Aim: among 12 crystals of space group P4/nmm, find one with a minimum optical phonon frequency of 99.1 cm⁻¹ (tolerance 2.0 cm⁻¹). Each candidate is calculated in turn with PBEsol, using VASP. The candidates and their bulk moduli, known from earlier runs:

```
candidate,bulk modulus (GPa)
TaNb,197.2
HfSnSe,108.5
MgTlBi,31.5
LaVBN,154.3
Mg2Ge,52.8
SrZnAsF,59.8
TiVSi,161.2
NbSiAs,166.6
LaClO,79.9
WSiGe,208.7
TaVN,301.8
SrMgSi,45.2
```

Within crystals of space group P4/nmm, earlier results suggest that a higher bulk modulus mostly means a higher minimum optical phonon frequency. Candidates picked with that in mind.

1. Started with HfSnSe. Its minimum optical phonon frequency comes out at 74.5 cm⁻¹.
2. Result below target. Next candidate TaNb, whose bulk modulus of 197.2 GPa is higher. It gives 103.4 cm⁻¹.
3. A straight line through the last two results puts the target at a bulk modulus of about 184.0 GPa. Nearest of those left is NbSiAs, at 166.6 GPa, and it gives 103.8 cm⁻¹.
4. The result for NbSiAs runs counter to the rule and away from the target, which shows the bulk modulus is not all that matters. The search goes on. Since the last result is too high, tried LaVBN (a lower bulk modulus, 154.3 GPa) and got 98.8 cm⁻¹.

This is the crystal sought (target 99.1 cm⁻¹). Search stopped after four runs.